We look for the biaxial strain in the (001) plane that gives W2MoSi6 (C222) a mean nearest-neighbour distance of 2.562 Å, to within 0.001 Å. Each run is a PBEsol calculation in GPAW. We may pick from -0.75, 0, +0.75 and +1.5 %. No other setting can be run.

First try: 0 %. This gives 2.558 Å. That is too low. One run does not show which way to go. So a second run follows at -0.75 %. It gives 2.562 Å. The result matches 2.562 Å within the tolerance. We stop here.